# Finding the share of O replaced by N that gives SnSiO4 (Cmmm) a chosen lattice parameter c

Calculations with MACE-MPA-0 in MACE are used to find the share of O replaced by N at which SnSiO4 (Cmmm) has a lattice parameter c of 2.965 Å. A deviation of up to 0.002 Å is accepted. A run can be set up at 0, 6.25, 12.5 and 25 %, but not at any other setting.

The first run, at 12.5 %, gives 2.971 Å. Too high so far. To learn the direction, a second run is made at 6.25 %, giving 2.964 Å. That lies within the tolerance around the target of 2.965 Å. The search stops here.